Using MACE at the MACE-MPA-0 level, we looked for a crystal among 12 crystals that contain niobium whose density is 8.7 g/cm³, within 0.3 g/cm³, one calculation at a time.

The candidates with their known mean atomic mass:

| candidate | structure | mean atomic mass (u) |
|---|---|---|
| Ta3Nb3Si2 | R32 | 109.72 |
| ZrNbC2 | P3m1 | 52.04 |
| Ta3NbO8 | C2/m | 63.65 |
| NbSn2BiO6 | P4/mmm | 63.53 |
| TaNbW | Amm2 | 152.57 |
| LiNbO3 | R-3c | 29.57 |
| YScNb2O8 | P1 | 37.31 |
| TaNbN2 | I4_1/amd | 75.47 |
| NbCo2Ru | P4/mmm | 77.96 |
| Hf3Nb2MoN6 | P-3m1 | 75.11 |
| Ti3NbSi8 | Pmm2 | 38.43 |
| ZrNbPb2O6 | Fm-3m | 69.45 |

Among earlier results for crystals that contain niobium, those with a higher mean atomic mass mostly have a higher density, which guides the choice here.

1. For NbCo2Ru, the first candidate, the density is 9.9 g/cm³.
2. The value is too high, so the next candidate, Ta3NbO8, has a lower mean atomic mass (63.65 u). It yields 8.8 g/cm³.

So this is the one, and the search is complete after two runs.